### Searching crystals that contain lithium for a target formation energy

This part records a search among 15 crystals that contain lithium for a formation energy of −2.0070 eV/atom, within 0.0900 eV/atom. Each candidate was calculated on its own with PBEsol in ABINIT 10.8.3. Each candidate's mean nearest-neighbour distance is known from earlier calculations and is given in the following table.

| candidate | mean nearest-neighbour distance (Å) |
|---|---|
| Li2Pb (antifluorite) | 2.85 |
| LiMg7 (P-6m2) | 3.12 |
| LiAg2PS4 (I-42m) | 2.23 |
| Li2VCuS4 (P-42m) | 2.25 |
| LiSbS2 (I4_1/amd) | 2.69 |
| Li2O (antifluorite) | 1.99 |
| Li8GeSnO8 (Amm2) | 1.88 |
| LiYInP2 (Pmmm) | 2.62 |
| LiSrH3 (cubic perovskite) | 2.03 |
| LiTlGe (half-Heusler) | 2.78 |
| LiF (CsCl type) | 2.19 |
| Rb2Li2Br2O (I4/mmm) | 2.56 |
| Rb2LiRhF6 (P-3m1) | 2.18 |
| LiMgPtSn (F-43m) | 2.78 |
| RbLiIBr (R3m) | 3.05 |

For crystals that contain lithium, the earlier data suggest a pattern: the mean nearest-neighbour distance and the formation energy mostly rise together. So when I needed a higher formation energy, I looked at candidates with a larger mean nearest-neighbour distance.

I calculated Li2O first. The result was −1.8735 eV/atom. Since the result was too high, the next candidate needed a smaller mean nearest-neighbour distance. I chose Li8GeSnO8, with 1.88 Å, and got −1.9589 eV/atom. With this result within the tolerance, the search is over after two runs, and this is the crystal I was after.